Which of 12 crystals that contain platinum has a maximum zone-centre phonon frequency without LO shift of 583.6 cm⁻¹, within 7.0 cm⁻¹? To find out, the maximum zone-centre phonon frequency without LO shift is calculated with PBEsol in VASP, one candidate at a time. The following table lists the known mean atomic mass of each candidate.

| candidate | mean atomic mass (u) |
|---|---|
| FePt3 (Cu3Au type) | 160.27 |
| CdPtF6 (R-3m) | 52.68 |
| FePt2Mo (P4/mmm) | 135.49 |
| NiPtGe (P4/nmm) | 108.80 |
| Li2InPt (F-43m) | 80.95 |
| CoPt (Pmma) | 127.01 |
| Ga2PdPt (P4/mmm) | 110.24 |
| PtGe (wurtzite) | 133.86 |
| Zr3Al3Cu2Pt (P-62m) | 75.20 |
| LaPt2 (cubic Laves) | 176.36 |
| Hf3Pt (Pm-3n) | 182.64 |
| LuPtSi (Pnma) | 132.71 |

Among crystals that contain platinum, a higher mean atomic mass has mostly gone with a lower maximum zone-centre phonon frequency without LO shift in earlier results, and the search uses this to pick candidates.

For CoPt, the first candidate, the result is 235.5 cm⁻¹. The result lies below the target. We move to a crystal with a lower mean atomic mass, CdPtF6 (52.68 u), and get 585.5 cm⁻¹. That matches the target of 583.6 cm⁻¹ within the tolerance, so the search ends with this crystal.